# Ga3In3As5P (Pmm2): finding the strain along [001] under uniaxial stress that gives the wanted volume per atom

At what strain along [001] under uniaxial stress does the volume per atom of Ga3In3As5P (Pmm2) reach 25.003 Å³, within 0.010 Å³? We answer this with r2SCAN calculations in VASP. Keep the available settings in mind. They are -0.75, 0, +0.75 and +1.5 %, and nothing in between.

Our first setting is +0.75 %. It gives 25.128 Å³.

The last value was too high. Since stretching a crystal usually gives it more volume, the right move is toward 0 %. The result there is 25.064 Å³.

From the last two runs, a linear estimate puts the target at about −0.71 %. We take −0.75 %, the closest available. It gives 25.001 Å³.

The search ends here, after three runs, since this result meets the target within the tolerance.